## Matching a wanted formation energy within a set of crystals that contain gallium

Among 9 crystals that contain gallium, one was sought whose formation energy came to −0.529 eV/atom, to within 0.050 eV/atom. The candidates were calculated one by one with LDA, using CP2K 2026.2. The table below lists the mean nearest-neighbour distance of the candidates, taken from earlier calculations.

```
candidate            mean nearest-neighbour distance (Å)
AlGaInAs3 (Imm2)                                   2.471
GaBPN (P3m1)                                       2.021
Al3GaSbAs3 (R3m)                                   2.458
ScGaGe2Te5 (P3m1)                                  2.798
GaN (WC type)                                      2.147
Al2GaInO6 (P-6m2)                                  1.965
Ga3PN2 (Imm2)                                      2.008
YAl2GaN4 (P3m1)                                    1.932
Ga2GeBi2Te7 (P-3m1)                                2.914
```

Earlier results for crystals that contain gallium had shown that those with a larger mean nearest-neighbour distance mostly had a higher formation energy, and this guided the choice.

The search began with GaN, which gave 0.142 eV/atom. Since the result was too high, the search moved to YAl2GaN4, a crystal with a smaller mean nearest-neighbour distance of 1.932 Å. Its value was −1.395 eV/atom. A straight line through the two most recent results met the target at a mean nearest-neighbour distance of about 2.053 Å. Since GaBPN came nearest with 2.021 Å, it was taken next and gave −0.473 eV/atom. By a linear estimate through the last two results, the target lay at a mean nearest-neighbour distance of about 2.016 Å. Of those not yet calculated, Ga3PN2, at 2.008 Å, came closest. It gave −0.516 eV/atom. The crystal examined last was accordingly the one being looked for.